To find a crystal among 14 crystals of four elements whose bulk modulus equals 42.9 GPa within 5.0 GPa, we calculated the bulk modulus candidate by candidate using PET-OMat-S in UPET 0.3.1. The table below lists the volume per atom of each candidate, as known from earlier calculations.

| candidate | volume per atom (Å³) |
|---|---|
| La2TiFeO6 (Fm-3m) | 12.0 |
| ZnCr4NiSe8 (F-43m) | 20.4 |
| NbNiRuSi2 (I-4m2) | 14.1 |
| LiInPtPb (F-43m) | 20.0 |
| CrFeBAs (Pmn2_1) | 11.3 |
| Sc2GaIn2N5 (C2/m) | 11.8 |
| Fe4Co3Ni3Pd2 (P321) | 11.4 |
| VCo2MoAs4 (P-6m2) | 14.9 |
| Sr6AlGaN6 (P-6) | 19.6 |
| SrEuSi3Ge (Imm2) | 22.7 |
| Ga5InSb5As (Cm) | 29.9 |
| Ta2Nb3CN4 (I4/mmm) | 11.1 |
| Al3GaSbAs3 (Amm2) | 25.3 |
| Ni4PtSi2Ge (Pmm2) | 12.4 |

Earlier results for crystals of four elements show that those with a larger volume per atom mostly have a lower bulk modulus, and this trend guided the choice among the candidates.

We began with Ta2Nb3CN4, for which the calculation yields 292.4 GPa.

The value exceeds the target, and we therefore selected Ga5InSb5As, whose volume per atom of 29.9 Å³ is larger. Its calculation gives 43.6 GPa.

This crystal is therefore the one sought, and the search ended after two runs.